# Choosing the pressure that gives Ba2FeMoO6 (Fm-3m) its target volume per atom

Find the pressure that brings the volume per atom of Ba2FeMoO6 (Fm-3m) to 13.29 Å³ within 0.03 Å³. Calculations use PBE in VASP 6.6.1. The available settings are 0, 1.5, 3, 4.5 and 6 GPa. Runs cannot be performed anywhere else.

The first run, at 4.5 GPa, gives 13.04 Å³. At present the value is too low. It is known that pressure lowers the volume per atom, so the search moves to 1.5 GPa. This gives 13.30 Å³.

This falls within the tolerance, which ends the search. Interpolation between the runs puts the exact value of 13.29 Å³ at about 1.62 GPa.